Calculations with r2SCAN+rVV10, performed in VASP, were used to establish at which biaxial strain in the (0001) plane the density of BN (P-6m2) came to 2.462 g/cm³ within a tolerance of 0.008 g/cm³. Runs were possible only at the following settings: -2.4, -1.6, -0.8 and 0 %.

The first run, at 0 %, gave 2.357 g/cm³.

The current value was too low, and because stretching a crystal usually lowers its density, the search turned to the side this implied. At -0.8 % the result was 2.397 g/cm³.

The last two results, joined by a straight line, pointed to roughly -2.10 %. Since -2.4 % was the nearest available setting, the run was made there, giving 2.480 g/cm³.

The target lay between the results at -2.4 % and -0.8 %, so the next run was made at -1.6 %, between the two. It gave 2.438 g/cm³.

The search therefore found no suitable setting. Of the two neighbouring settings -2.4 % and -1.6 %, whose results lay on either side of the target of 2.462 g/cm³, -2.4 % was closer, with 2.480 g/cm³. Linear interpolation gave an estimate of about -2.06 %.